This search looks for a crystal with a defect formation energy of 0.47 eV, within 0.10 eV, among 9 indium vacancies. Each candidate in turn gets a PBE calculation in Quantum ESPRESSO 7.5. From earlier calculations, the outward shift of the neighbours of every candidate is already known:

\begin{tabular}{lrrr}
\hline
candidate & crystal structure & defect & mean outward shift of neighbours (Å) \\
\hline
In2CO & P3m1 & In vacancy (next to 3 C and 1 O), cell of 35 atoms & 0.17 \\
In5Bi & R-3m & In vacancy (8-fold site), cell of 23 atoms & -0.30 \\
AlInP2 & R3m & In vacancy, cell of 27 atoms & -0.24 \\
GaIn2BiO6 & R3 & In vacancy (site 1 of 2), cell of 29 atoms & 0.19 \\
YScInN3 & Pmmm & In vacancy (site 2 of 2), cell of 23 atoms & 0.09 \\
ScInN2 & Amm2 & In vacancy (site 2 of 3), cell of 23 atoms & 0.10 \\
InAgO2 & R-3m & In vacancy, cell of 27 atoms & 0.27 \\
In2SbAs & P3m1 & In vacancy (next to 1 As and 3 Sb), cell of 35 atoms & -0.48 \\
YSc2InN4 & I-4m2 & In vacancy, cell of 31 atoms & 0.11 \\
\hline
\end{tabular}

The search draws on earlier results for indium vacancies, which show that a larger outward shift of the neighbours mostly comes with a higher defect formation energy.

For the first candidate, the In vacancy in YSc2InN4, the calculation yields a defect formation energy of 3.98 eV. Since the value is too high, the next choice is the In vacancy in In5Bi, with a smaller outward shift of the neighbours of -0.30 Å. The calculation returns 0.43 eV. With this result, the crystal matches the target, and the search finishes.